Setting the in-plane stress of SiGe (zinc blende) by means of the biaxial strain in the (110) plane

This section determines the biaxial strain in the (110) plane at which SiGe (zinc blende) has an in-plane stress of 3.009 GPa, to within 0.300 GPa, using Tersoff calculations in LAMMPS 22 Jul 2025. I could run the calculations only at the following settings: -1.6, -0.8, +0.8 and +1.6 %.

The starting point was −1.6 %, where the value came out as −3.238 GPa.

It is known that more stretching needs more tensile stress. Because the current value was too low, this pointed to −0.8 % as the next setting, and the run there gave −1.575 GPa.

A straight line through the last two runs reaches the target at about +1.41 %. The nearest available setting is +1.6 %, and it gave 2.880 GPa.

Since this value lies within the tolerance, no further runs were needed, and the search took three runs in total.